Finding the pressure that gives KLaZrTiO6 (P2/m) a target mean nearest-neighbour distance

The target here is a mean nearest-neighbour distance of 2.098 Å for KLaZrTiO6 (P2/m), accepted within 0.001 Å. Runs at different values of the pressure are calculated with r2SCAN in the unnamed plane-wave code until one meets it. Calculations are possible at 0, 1.5, 3, 4.5 and 6 GPa. Settings in between these values are not covered.

The search starts at 0 GPa, where the result is 2.121 Å. The next setting follows from the fact that pressure usually brings the atoms closer together. Since the value so far is too high, the run is made at 1.5 GPa, and the result is 2.115 Å.

The last two results define a straight line that reaches the target at about 5.8 GPa. Since the closest setting available is 6 GPa, the next run uses it and gives 2.098 Å. That is close enough to the target of 2.098 Å, and the search stops after three runs.

The table below lists every run described above, in the order in which it was made.

| pressure (GPa) | mean nearest-neighbour distance (Å) |
|---|---|
| 0 | 2.121 |
| 1.5 | 2.115 |
| 6 | 2.098 |